Setting the transverse strain of Al3AsP2 (P3m1) by varying the strain along [0001] under uniaxial stress

Which strain along [0001] under uniaxial stress gives Al3AsP2 (P3m1) a transverse strain of -0.277 %, within 0.030 %? We address this with PBE calculations in GPAW 26.7.0. Calculations are available only at -1.5, -0.75, +0.75 and +1.5 %.

We begin with -1.5 %, which gives 0.314 %. The result to date is too high. The next step follows from the fact that a crystal that is stretched in one direction usually shrinks across it. Setting +0.75 % gives -0.150 %. A linear estimate from the last two runs points to about +1.37 %. We run the closest available setting, +1.5 %. This yields -0.294 %. The target is met at +1.5 %, with -0.294 %. The search used three runs in total.